For MoSe2 (P6_3/mmc), the question is which number of layers brings the band gap to 1.515 eV, within 0.030 eV. Runs with HSE06@PBE in GPAW settle it. A word on the structures: they were relaxed with r2SCAN+D3(BJ) before the calculations reported here. Only a discrete set of settings can be examined here, namely 1, 2, 3 and 5 layers.

At 2 layers, the starting point, the result is 1.704 eV. That lies above the target, but from one point we cannot yet tell the direction. A second run at 1 layer gives 1.946 eV. The result moved away from the target, so the next run lies on the opposite side, at 5 layers. It gives 1.387 eV. The results at 2 layers and 5 layers now bracket the target. A run at 3 layers, between them, gives 1.504 eV. That is within the tolerance, and the search stops here.

All runs discussed so far are collected in the following table, in the order in which they were carried out.

| layers | band gap (eV) |
|---|---|
| 2 | 1.704 |
| 1 | 1.946 |
| 5 | 1.387 |
| 3 | 1.504 |